Finding the share of Sb replaced by As that gives ScSb (rock salt) a target shear modulus

Which share of Sb replaced by As gives ScSb (rock salt) a shear modulus of 50.2 GPa, to within 0.7 GPa? Runs with PET-OMAD-S in UPET 0.3.1 settle the question. You can run the calculation only at 0, 25, 50, 75 and 100 %.

You start at 0 % and obtain 36.4 GPa. The first value is too low, and the setting behind it already lies at the edge of the range. The remaining candidates all lie on one side, and 50 % comes next. It yields 42.3 GPa. The last step went the right way but not far enough, so the next run goes further, to 75 %. It gives 44.1 GPa. The result approaches the target without reaching it, so 100 % comes next and gives 50.3 GPa. With this result the search is complete. Exactly 50.2 GPa corresponds to about 99.6 %, interpolated between the runs.